For ZnHgTeSe (R3m), the aim is a density of 7.114 g/cm³ within 0.020 g/cm³, reached by varying the biaxial strain in the (10-10) plane. The runs use PBEsol in VASP. Calculations are available only at the settings -4.5, -3, -1.5 and 0 %.

The opening run is made at 0 % and gives 6.920 g/cm³. It is known that stretching a crystal usually lowers its density. As the result so far is too low, the search moves to -3 %, where the value is 7.118 g/cm³. The target of 7.114 g/cm³ is thereby met within the tolerance, and the search ends after two runs. The runs, interpolated, indicate that 7.114 g/cm³ is met exactly at about -2.94 %.